Goal: find the pressure at which Cr2HF (P-4m2) has a Fermi velocity of 1.890 ×10⁵ m/s, within 0.010 ×10⁵ m/s. We use r2SCAN calculations in VASP. The crystal structures were relaxed with PBE before these calculations. The data set covers 0, 1.5, 3 and 6 GPa and no other settings.

At 0 GPa, the first run gives 1.840 ×10⁵ m/s.
The first run used a setting at one end of the range. Its result was too low. Only settings on one side are left. The next run uses 1.5 GPa and gives 1.896 ×10⁵ m/s.
The result is within the tolerance, so no further run is needed.